The aim here is to find the biaxial strain in the (010) plane at which the density of Si5Pb (C2/m) comes to 3.96 g/cm³, within 0.01 g/cm³. Each step is a PET-OMat-S calculation run in UPET. Calculations are available only at 0, +1, +2 and +3 %, so the answer has to be one of these settings.

The search opens with a run at 0 %, which gives 4.12 g/cm³. The value so far is too high. Since stretching a crystal usually lowers its density, the next setting to try is +1 %, which gives 4.07 g/cm³.

A straight line through the last two runs reaches the target at about +3.2 %. The nearest available setting is +3 %, which gives 3.96 g/cm³. This is within the tolerance, so the search ends here.